### Screening of films that contain aluminium for a target band gap

I wanted to find out which of 8 films that contain aluminium had a band gap of 0.41 eV, within 0.07 eV. The candidates were calculated one at a time with PBEsol in the unnamed code.

The following table gives the mean nearest-neighbour distance of the candidates, which had been calculated earlier.

| candidate | crystal structure | film | mean nearest-neighbour distance (Å) |
|---|---|---|---|
| AlCoAg(110) | I4mm | 6.1 Å | 2.4393 |
| AlFeCo(010) | – | 8 Å, Al at the surface | 2.3592 |
| GaAlAs2(11-20) | R3m | 10.0 Å | 2.4371 |
| Al4CuW(110) | Cmme | 6.7 Å | 2.5321 |
| Al4GaAsP4(11-20) | R3m | 3.9 Å | 2.3051 |
| Al2CoRu(110) | P4/mmm | 6.2 Å | 2.4730 |
| AlGa4P5(11-20) | R3m | 3.9 Å | 2.2848 |
| Sc2AlInN4(11-20) | R-3m | 7.9 Å | 2.0778 |

Earlier results for films that contain aluminium showed that those with a larger mean nearest-neighbour distance mostly had a smaller band gap, and this was used to guide the choice of candidates.

The search began with AlGa4P5(11-20). Its band gap came out as 1.84 eV.

To bring the value down, a candidate with a larger mean nearest-neighbour distance was needed. The choice was Al2CoRu(110), at 2.4730 Å, and its result was 0.00 eV.

A linear estimate based on the last two results gave a mean nearest-neighbour distance of about 2.4311 Å. The closest remaining candidate, GaAlAs2(11-20) at 2.4371 Å, gave 0.68 eV.

The last two results, joined by a straight line, pointed to a mean nearest-neighbour distance of about 2.4514 Å. The next candidate was therefore AlCoAg(110), with 2.4393 Å, and it gave 0.00 eV.

In total, four runs were made. Judging from the results and the rule used for the search, the mean nearest-neighbour distance of the wanted crystal was expected to lie between 2.4371 Å and 2.4393 Å. None of the remaining candidates had a mean nearest-neighbour distance in this range, so the search ended there. The closest value had been 0.68 eV, obtained for GaAlAs2(11-20).